**Finding the biaxial strain in the (001) plane that gives Ni2SiGe (P2_1/m) a set in-plane stress**

Using SevenNet-0 in SevenNet 0.13.0, we searched for the biaxial strain in the (001) plane giving an in-plane stress of -2.018 GPa for Ni2SiGe (P2_1/m), to within 0.300 GPa. Only the settings -2, -1, +1 and +2 % were accessible to the calculations.

A first run at +1 % gave 1.272 GPa. So far the value had been too high. As more stretching needs more tensile stress, the search continued at -1 %, where the result was -1.393 GPa.

The direction was right but the step too small, so we tried -2 %. This gave -2.844 GPa. The search ended without a match. -2 % and -1 % were adjacent settings whose results bracketed -2.018 GPa, yet both fell outside the tolerance. -1 % came closest with -1.393 GPa. Linear interpolation put the target at roughly -1.4 %.